## Target volume per atom of Ba4Ti3O10 (Cmce): determination of the pressure

The pressure is sought at which Ba4Ti3O10 (Cmce) has a volume per atom of 13.13 Å³ within 0.04 Å³. Each run is a PBEsol calculation in Quantum ESPRESSO 7.5. Calculations are available only at 0, 3, 6 and 9 GPa.

First run: 9 GPa, with 12.91 Å³. The value so far is too low. Since pressure lowers the volume per atom, the next setting is 6 GPa, which gives 13.12 Å³. The target 13.13 Å³ is met within the tolerance, which ends the search after two runs.